PET-OMat-S+D3(BJ) calculations in UPET are used to find at which biaxial strain in the (0001) plane the mean nearest-neighbour distance of Y2Sc3N5 (R-3m) equals 2.3134 Å, within 0.0009 Å. The accessible settings are limited to -0.5, 0, +0.5 and +1 %, and no intermediate values can be run.

A first run at 0 % yields 2.3011 Å. It is known that stretching a crystal usually moves its atoms apart. With the current value too low, the search moves to +1 %, and the run returns 2.3134 Å. That result lies within the tolerance, so the search stops here after two runs.